## Matching a set surface energy within films with (11-20) faces that contain selenium

Among 9 films with (11-20) faces that contain selenium, a surface energy of 0.37 J/m² (tolerance 0.02 J/m²) is sought. Each candidate is calculated in turn with PBE using SIESTA 5.4.2.

Previously calculated mean nearest-neighbour distance for each candidate:

| candidate | crystal structure | film | mean nearest-neighbour distance (Å) |
|---|---|---|---|
| ZnCdSeS(11-20) | P3m1 | 6.2 Å | 2.4141 |
| Sc2Te2Se(11-20) | P-6m2 | 6.5 Å | 2.7280 |
| PtTeSe(11-20) | P3m1 | 5.9 Å | 2.5726 |
| NiPdTeSe(11-20) | P3m1 | 5.9 Å | 2.5009 |
| Hg2TeSe(11-20) | P3m1 | 9.1 Å | 2.7110 |
| Cd2SeS(11-20) | R-3m | 5.9 Å | 2.7370 |
| CdNiSe2(11-20) | R3m | 4.1 Å | 2.3885 |
| Pb2SeS(11-20) | R-3m | 6.5 Å | 2.9766 |
| ZnCuSe2(11-20) | R3m | 4.0 Å | 2.3808 |

Among films with (11-20) faces that contain selenium, a larger mean nearest-neighbour distance mostly goes with a higher surface energy, according to earlier results. The search uses this.

The first candidate is Sc2Te2Se(11-20), with a calculated surface energy of 0.59 J/m². The result exceeds the target. Next is a crystal with a smaller mean nearest-neighbour distance, NiPdTeSe(11-20) (2.5009 Å), which gives 0.53 J/m². This is too high, so the next candidate has a smaller mean nearest-neighbour distance: ZnCuSe2(11-20), with 2.3808 Å. It gives 0.36 J/m². The target value 0.37 J/m² is met by this crystal, and the search stops.